For Fe5Ni3 (C222), I look for the biaxial strain in the (001) plane that brings the density to 8.709 g/cm³, with a tolerance of 0.020 g/cm³. Each run is a PBEsol calculation in VASP. The settings at which I am able to carry out runs are -1, 0, +1 and +2 %.

I begin at 0 %, which gives 8.653 g/cm³. My result is too low at this point. Since stretching a crystal usually lowers its density, the next setting should be -1 %. It gives 8.761 g/cm³. Between the neighbouring settings -1 % and 0 % the result passes 8.709 g/cm³, but neither of them comes within the tolerance. Of the two, -1 % is closer, giving 8.761 g/cm³. If I draw a straight line between them, it meets the target at roughly -0.5 %.